This search goes through 10 crystals that contain strontium to find a shear modulus of 54 GPa, within 3 GPa. One candidate is calculated at a time, using MACE-MPA-0 in MACE 0.3.16.

The table below gives the formation energy of every candidate, taken from earlier calculations.

| candidate | structure | formation energy (eV/atom) |
|---|---|---|
| BaSrI2O | Ima2 | −2.32 |
| SrSc2ZrO6 | Pmc2_1 | −3.45 |
| SrEuTi2O6 | P4/mmm | −3.29 |
| Cs2Sr2Br3Cl3 | P-4m2 | −2.28 |
| Sr2HfRuO6 | C2/m | −2.73 |
| SrHgPI | Pmm2 | −0.75 |
| SrHfO2 | R3m | −2.59 |
| Sr2ZrSnO6 | P4/mmm | −2.85 |
| Sr2TaRuO6 | P4/mmm | −2.58 |
| SrMgB8 | Pmn2_1 | −0.05 |

Among crystals that contain strontium, a higher formation energy mostly goes with a lower shear modulus, according to earlier results. The search uses this as a guide.

1. The first candidate is SrHfO2. Its shear modulus comes out as 23 GPa.
2. The result is below the target. A crystal with a lower formation energy is next, SrSc2ZrO6 at −3.45 eV/atom, and it gives 70 GPa.
3. A straight line through the last two results reaches the target at a formation energy near −3.16 eV/atom. Next is SrEuTi2O6, closest at −3.29 eV/atom, which gives 105 GPa.
4. The rule of thumb fails for SrEuTi2O6, whose result moved away from the target. The formation energy is only part of the picture. The search goes on. Since the value is too high, Sr2HfRuO6 is chosen next for its higher formation energy, −2.73 eV/atom. It gives 53 GPa.

That matches the target of 54 GPa, so this is the crystal sought. The search stops here.